Search across 12 crystals of space group P2/m. Target Young's modulus: 332.67 GPa ± 10.00 GPa. Each candidate is run with PET-OMat-S in UPET 0.3.1.

Earlier calculations supply mean nearest-neighbour distance for all candidates, listed below.

| candidate | mean nearest-neighbour distance (Å) |
|---|---|
| FeNiPdPt | 2.6294 |
| TiNbN2 | 2.1407 |
| Zr2Hf3CrN6 | 2.2116 |
| Nb6P5C | 2.4011 |
| NiCu2Ag | 2.6235 |
| Pb4TeSeS2 | 3.0685 |
| In2NiAu | 2.6985 |
| Al3WN4 | 2.0389 |
| VWCN | 2.1147 |
| Pb6Te2SeS3 | 3.0759 |
| Al3CoNi2 | 2.4762 |
| Fe2CoPd | 2.6021 |

Earlier results for crystals of space group P2/m show that a larger mean nearest-neighbour distance mostly comes with a lower Young's modulus. This guides the choice of candidate. First candidate: VWCN. Young's modulus: 438.88 GPa. This is too high, so a crystal with a larger mean nearest-neighbour distance comes next: Nb6P5C, whose mean nearest-neighbour distance is 2.4011 Å. It gives 180.47 GPa. Linear estimate: mean nearest-neighbour distance near 2.2324 Å. Zr2Hf3CrN6, at 2.2116 Å, is nearest among those left and gives 330.68 GPa. That matches the target of 332.67 GPa, so this crystal is the answer. Search closed after three runs.